We seek the biaxial strain in its plane at which WMoO6 (single layer) has an effective electron mass of 0.472 mₑ, within 0.010 mₑ. The calculations use r2SCAN in VASP 6.6.1. Only the following settings can be computed: -2, -1, 0, +1 and +2 %.

At 0 %, the first run yields 0.535 mₑ.

Too high. A single run cannot show the direction. The next run is at -2 %. It yields 0.414 mₑ.

A straight line through the last two runs reaches the target at about -1.0 %. The nearest available setting is -1 %. It gives 0.472 mₑ.

This is within the tolerance. The search ends.